### Searching point defects in crystals that contain arsenic for a wanted change in volume per atom

Among 14 point defects in crystals that contain arsenic, we look for one whose change in volume per atom comes to 2.1 %, with a tolerance of 0.2 %. We compute the change in volume per atom candidate by candidate, using WC in SIESTA 5.4.2. From earlier calculations, I already know the distance to the site's neighbours of every candidate:

| candidate | crystal structure | defect | mean distance to neighbours (Å) |
|---|---|---|---|
| AlIn3SbAsP2 | Pm | 16.7% Zn | 2.51 |
| Rh2As | antifluorite | 25% Sb | 2.59 |
| BaPd2As2 | P4/mmm | 25% Sb | 2.76 |
| InAs | zinc blende | Te-doped, cell of 32 atoms | 2.83 |
| Ga2SbAs | P-4m2 | S-doped, cell of 32 atoms | 2.51 |
| LiAsF6 | R-3 | Si-doped, cell of 32 atoms | 1.71 |
| SrPd2As2 | P4/mmm | 25% In | 2.77 |
| CaFe2As2 | I4/mmm | 25% Ru | 2.39 |
| Ba2Pd4BiAs3 | I4mm | 12.5% Cu | 2.58 |
| GaTlAsP | Pmm2 | 12.5% Si | 2.36 |
| Li2AlAuAs2 | R3m | 12.5% Cd | 3.01 |
| AlGaIn2As4 | R3m | 12.5% Ge | 2.53 |
| GaIn3AsN3 | Pm | 16.7% Cd | 2.22 |
| Ga5As3P2 | I-4m2 | Si-doped, cell of 30 atoms | 2.41 |

Among point defects in crystals that contain arsenic, a larger distance to the site's neighbours mostly goes with a larger change in volume per atom, according to earlier results. This guides which candidate I pick next.

We begin the search with S-doped Ga2SbAs. Its change in volume per atom comes out as -1.0 %. This is below the target, so we pick a crystal with a larger distance to the site's neighbours next: Te-doped InAs, with a distance to the site's neighbours of 2.83 Å. It gives 2.1 %. This matches 2.1 % within the tolerance, so the search ends here after two runs.